Finding the biaxial strain in the (0001) plane that gives CdSe (wurtzite) a target isotopically pure lattice thermal conductivity at 300 K

The question is at which biaxial strain in the (0001) plane the isotopically pure lattice thermal conductivity at 300 K of CdSe (wurtzite) reaches 6.36 W/(m K), within 0.10 W/(m K). I approached it with PBEsol calculations in Quantum ESPRESSO 7.5. Calculations can only be run at the following settings: -3, -2, -1 and 0 %.

At 0 %, the calculation gives 7.45 W/(m K).

Since the starting point was an extreme setting and the result was too high, the search can only move in one direction. The next candidate is -1 %, and it yields 7.02 W/(m K).

Drawing a straight line through the two most recent points puts the target near -2.5 %, so the next run is at -3 %, the closest setting available, and it yields 5.51 W/(m K).

Linearly, the target would be reached at about -1.9 %. The nearest setting available is -2 %, and it yields 6.36 W/(m K).

With the result inside the tolerance, the search stops at this point.